The target is a maximum zone-centre phonon frequency without LO shift of 337.0 cm⁻¹, within 20.0 cm⁻¹. The candidates are 12 crystals of space group P-6m2. Each is calculated in turn with PBEsol in GPAW 26.7.0. The mean nearest-neighbour distances below are taken from earlier calculations, one per candidate.

\begin{tabular}{lr}
\hline
candidate & mean nearest-neighbour distance (Å) \\
\hline
CaLiGa & 2.92 \\
MgZnO2 & 2.01 \\
CaPbO2 & 2.45 \\
BaAlGe & 2.86 \\
AlAu2Sn & 2.72 \\
CsSn2AsBr2 & 3.14 \\
Y4As2S3 & 2.71 \\
Mg4As2Te & 2.58 \\
TaNbN2 & 2.21 \\
HfTaN2 & 2.21 \\
HfWN2 & 2.19 \\
Na6PN & 2.64 \\
\hline
\end{tabular}

The choice rests on earlier results for crystals of space group P-6m2. There, a larger mean nearest-neighbour distance mostly comes with a lower maximum zone-centre phonon frequency without LO shift.

The search begins with HfWN2. It gives 590.4 cm⁻¹. The value is too high. We choose Y4As2S3, whose mean nearest-neighbour distance is larger, at 2.71 Å. It returns 369.0 cm⁻¹. This is too high. So a crystal with a larger mean nearest-neighbour distance comes next. That is BaAlGe, with a mean nearest-neighbour distance of 2.86 Å. It gives 341.6 cm⁻¹. This crystal meets the target of 337.0 cm⁻¹. The search stops here.